At which biaxial strain in the (001) plane does the minimum direct gap of Li2Si2O5 (Ccc2) reach 7.096 eV, within 0.007 eV? This section answers the question with HSE06@PBE calculations in GPAW. Before these calculations, the structures had been relaxed with another method, PBEsol. Keep in mind that the settings are fixed in advance. Only 0, +1, +2 and +3 % can be used.

We start at 0 %. This gives 7.185 eV.

The first run used a setting at one end of the range, and its value came out too high. Only settings on one side remain, so the next run uses +1 %. It gives 7.143 eV.

A linear estimate from the last two runs puts the target near +2.1 %. The nearest setting we can use is +2 %. It gives 7.095 eV.

With this result close enough to 7.096 eV, the search ends after three runs.